The question now is which of 13 crystals of space group Amm2 has a density of 9.73 g/cm³, to within 0.20 g/cm³. I calculate the density with PBE in VASP, one candidate at a time. For every candidate the mean atomic mass is known in advance, as the following table shows.

```
candidate,mean atomic mass (u)
In4Sb3As,112.44
TaMo2CN2,68.81
Ta2NbAsO10,49.27
Si5SnC2,35.39
Sc2Al2GaInN6,34.37
La2Al4Ag3Au3,108.36
CsPbCl3,89.29
Sr2Bi2BrClO4,77.25
Zr3Co2WSi3,73.29
Mg2ZnCuO4,30.19
Ga2In2SbP3,72.97
Au4SnPbP4,123.77
MgZn3TeS3,55.53
```

For crystals of space group Amm2, I know from earlier results that the density mostly rises with the mean atomic mass. Where I need a higher density, I pick a candidate whose mean atomic mass is higher.

For Mg2ZnCuO4, the first candidate, I find 3.94 g/cm³.

The result is too low. The next candidate should have a higher mean atomic mass, so I take La2Al4Ag3Au3, with 108.36 u, and obtain 8.85 g/cm³.

Drawing a straight line through the two latest points, I expect the target at a mean atomic mass of about 122.37 u. I take Au4SnPbP4, at 123.77 u, the nearest one left, and obtain 9.64 g/cm³.

That is within the tolerance, so this is the crystal I was looking for.